Among 10 crystals that contain rhenium, a crystal with a formation energy of -0.592 eV/atom, within 0.020 eV/atom, was sought. Candidates were calculated one after another with PBE+D3(BJ) in VASP.

The volume per atom of each candidate was known from earlier calculations and is listed in the table below.

```
candidate   structure  volume per atom (Å³)
NbRe3Se4S4         Pm                18.716
ReW3Se6S2          Pm                19.214
ReWS4              Cm                17.204
Ti2ReWS8         P3m1                17.731
VReS4           P-6m2                16.173
ReSnSe2S2        P3m1                20.890
TaRe3Te2S6      P-6m2                18.982
ReMoSe4            Cm                19.570
NbReW2S8         P3m1                17.564
Re3Se4Cl          P-1                21.817
```

Since earlier results for crystals that contain rhenium had mostly paired a larger volume per atom with a higher formation energy, this relation was used to pick the next candidate.

Calculation began with ReSnSe2S2, whose formation energy came out at -0.147 eV/atom. A result that high called for a smaller volume per atom. The next candidate, Ti2ReWS8, with a volume per atom of 17.731 Å³, gave -0.962 eV/atom. The linear estimate from the last two results pointed to a volume per atom of about 19.165 Å³, and ReW3Se6S2, whose volume per atom was 19.214 Å³, came closest of the remaining crystals. It gave -0.522 eV/atom. From the last two results, a straight line gave a volume per atom of roughly 18.978 Å³ for the target. TaRe3Te2S6, with 18.982 Å³, was nearest among those left and gave -0.426 eV/atom. TaRe3Te2S6 did not follow the expected trend. Its result lay further from the target, showing that more than the volume per atom mattered, and the search continued from there. A result that high called for a smaller volume per atom. The next candidate, NbRe3Se4S4, with a volume per atom of 18.716 Å³, gave -0.593 eV/atom. With this result, the crystal that had been sought was found after five runs.